Biaxial strain in the (0001) plane required for a target net spin moment per atom in SrMn2As2 (P-3m1)

Calculations with LDA in VASP determine the biaxial strain in the (0001) plane at which SrMn2As2 (P-3m1) has a net spin moment per atom of 0.92 μB, to within 0.01 μB. Structures: relaxed with PBEsol prior to these calculations. The available settings are limited to -2, -1, 0, +1 and +2 %.

Starting at 0 %, the calculation gives 0.84 μB.

Below target, direction not yet known. A second run at +1 % yields 0.88 μB.

From a straight line through the two latest results, the target is expected near +2.0 %. At +2 %, the nearest setting available, the result is 0.91 μB.

The target is 0.92 μB, and this result is within tolerance. The search ends after three runs.

All runs described above are listed below in the order performed.

| strain (%) | net moment per atom (μB) |
|---|---|
| 0 | 0.84 |
| 1 | 0.88 |
| 2 | 0.91 |